### Setting the volume per atom of K2PdC2 (P-3m1) through the strain along [0001] under uniaxial stress

For K2PdC2 (P-3m1), find the strain along [0001] under uniaxial stress that gives a volume per atom of 23.571 Å³, within 0.010 Å³. Method PBEsol, program VASP 6.6.1. Only 0, +0.5, +1 and +1.5 % are available as settings.

Beginning at 0 %: 23.468 Å³. The value is too low. Since stretching a crystal usually gives it more volume, the next setting is +1 %, which gives 23.610 Å³. A straight line through the last two results points to about +0.73 %. +0.5 % is the nearest setting and gives 23.539 Å³. The search ends with no setting in tolerance. The results for the neighbouring settings +0.5 % and +1 % bracket the target of 23.571 Å³. +0.5 % comes closest, at 23.539 Å³. Interpolating linearly between them gives about +0.73 %.